Calculations with PBEsol, carried out in the unnamed code, are used to find the share of P replaced by Sb at which ZnGeP2 (I-42d) has a Debye temperature of 257.41 K, to within 7.00 K. At settings other than 0, 25, 50, 75 and 100 %, no runs could be done.

A first run is made at 50 %. It gives 302.79 K. The value lies above the target. To establish the direction of change, a further run is made at 25 %, which yields 360.74 K.

By a linear estimate based on the last two runs, the target lies at about 70 %. The next run is therefore at 75 %, with the result 274.50 K. The direction was correct, the step too small. Continuing to 100 % gives 241.47 K. Of the two neighbouring settings 75 % and 100 %, whose results bracket the target of 257.41 K, neither lies within the tolerance. The best available value is 241.47 K, obtained at 100 %. A linear interpolation places the target at about 88 %.